Our aim was to tune the pressure until the band gap of AlBN2 (P3m1) came within 0.01 eV of 4.07 eV. All runs were done in FLEUR with PBE. The structures we used were relaxed beforehand with a different method, PBEsol. The calculations could be done at 0, 4, 8 and 16 GPa only.

At 8 GPa, the result is 4.13 eV.

The result is too high. With only one point the direction is unclear, so we checked 16 GPa as well: 4.08 eV.

That lies within the tolerance of the target, so no more runs are needed.